Looking through crystals of three elements for a given formation energy

We're looking among 12 crystals of three elements for one with a formation energy of -0.49 eV/atom, give or take 0.10 eV/atom. Each candidate is calculated with PBE in Quantum ESPRESSO 7.5, one after the other. Each candidate's mean nearest-neighbour distance is already known from earlier calculations, and the table shows them.

| candidate | mean nearest-neighbour distance (Å) |
|---|---|
| Co3PtSi4 (R3) | 2.36 |
| Co2SeS (P-6m2) | 2.37 |
| TaAl2Ni (Heusler) | 2.68 |
| Mn2NiAu (P4/mmm) | 2.61 |
| MgHfHg6 (P-6m2) | 3.05 |
| Ni2Ru3Si10 (Immm) | 2.37 |
| HfNbC2 (Imma) | 2.27 |
| Li2CN2 (I4/mmm) | 1.57 |
| MnGeO4 (Cmmm) | 1.90 |
| NaTaO3 (R3c) | 2.06 |
| Mg4ZnO5 (C2/m) | 2.12 |
| Ge3SnO8 (C2/m) | 1.92 |

Among crystals of three elements, a larger mean nearest-neighbour distance has mostly gone with a higher formation energy in earlier results, so we can use the mean nearest-neighbour distance as a guide.

We start with MnGeO4, and its formation energy comes out at -1.63 eV/atom.

We're under the target, so the next candidate should have a larger mean nearest-neighbour distance. Co2SeS has 2.37 Å, and it comes out at -0.16 eV/atom.

Fitting a straight line through the last two results gives a mean nearest-neighbour distance near 2.26 Å. We pick HfNbC2, at 2.27 Å, the nearest one left, and get -0.81 eV/atom.

A linear estimate from the last two results points to a mean nearest-neighbour distance of roughly 2.32 Å. So we take Co3PtSi4, whose mean nearest-neighbour distance is 2.36 Å, and get -0.48 eV/atom.

The result for Co3PtSi4 is -0.48 eV/atom, which meets the target after four runs altogether.